**Worked example: choosing among films with (010) faces by ionisation energy**

Using PBEsol calculations in VASP, one crystal at a time, we look among 12 films with (010) faces for an ionisation energy of 7.00 eV, within 0.10 eV. We start from structures that had already been relaxed with PBE. We start from what earlier calculations have already established, namely the band gap of each candidate, given in the table that follows.

```
candidate         crystal structure                     film  band gap (eV)
TlAgTe(010)                    Pnma                    4.9 Å          0.511
YSc2AlN4(010)                  C2/m                    8.0 Å          0.929
P2Te3(010)                     Pnma                    3.8 Å          1.182
AlIn3P4(010)                     Cm                   10.3 Å          1.089
ZnBe3TeSe2S(010)                 Cm                    7.6 Å          1.875
Li2PdO2(010)                   Immm                    5.7 Å          0.965
Ga2S3(010)                       Cc                   13.1 Å          1.663
YIn2N3(010)                    Immm                    9.7 Å          0.324
Si2N2O(010)                  Cmc2_1                    5.5 Å          2.510
Mg3Zn4Cd2O9(010)                  –  15 Å, Cd at the surface          0.838
GeSnO4(010)                    Cmmm                   10.0 Å          0.811
MgWO4(010)                     P2/c                   17.3 Å          3.264
```

Earlier results give a useful hint here. For films with (010) faces, a larger band gap mostly goes together with a higher ionisation energy, so we can use the band gap of each candidate to guide the choice.

First we calculate AlIn3P4(010) and obtain an ionisation energy of 5.34 eV. That falls short, so we pick a candidate with a larger band gap, namely Si2N2O(010) (2.510 eV), which yields 6.42 eV. This is too low, so we turn to a crystal with a larger band gap: MgWO4(010), whose band gap is 3.264 eV. It gives 6.95 eV. With this result the search ends, since the crystal matches the target of 7.00 eV.